### Search among crystals of space group Fm-3m for a given band gap

This search covers 8 crystals of space group Fm-3m. It seeks a band gap of 0.38 eV (tolerance 0.03 eV) and calculates it with LDA in Elk 10.4.9 for one candidate at a time. The structures used here were relaxed with r2SCAN in advance. Known mean atomic masses of the candidates:

| candidate | mean atomic mass (u) |
|---|---|
| Cs2TeCl6 | 67.3 |
| Nb3Mo | 93.7 |
| In3W | 132.1 |
| Li3Sb | 35.6 |
| Li3Bi | 57.4 |
| Na3Sb | 47.7 |
| In3Sn | 115.8 |
| InSn3 | 117.7 |

Earlier results show a pattern for crystals of space group Fm-3m. Those with a higher mean atomic mass mostly have a smaller band gap, which guides the next pick.

For Li3Sb, the first candidate, the result is 0.73 eV. That is too high, so a crystal with a higher mean atomic mass is next: Na3Sb, at 47.7 u. It gives 0.37 eV. This crystal is the one looked for, found after two runs.